Finding the share of B replaced by C that gives Ta2B (I4/mcm) a chosen density

Our task is to find the share of B replaced by C for which the density of Ta2B (I4/mcm) comes to 16.011 g/cm³, allowing a deviation of 0.040 g/cm³. The calculations are done with r2SCAN in the unnamed code. The calculations can only be run at the following settings: 0, 25, 50, 75 and 100 %.

We begin at 25 % and obtain 15.406 g/cm³. That is lower than we want. One run alone does not show which way the setting should change, so a second run follows at 0 %, giving 15.186 g/cm³. Drawing a straight line through the last two results, we expect the target near 94 %. We take the closest setting we can, 100 %, and get 16.011 g/cm³. That is close enough to the target of 16.011 g/cm³, and no further runs were needed. In total the search took three runs.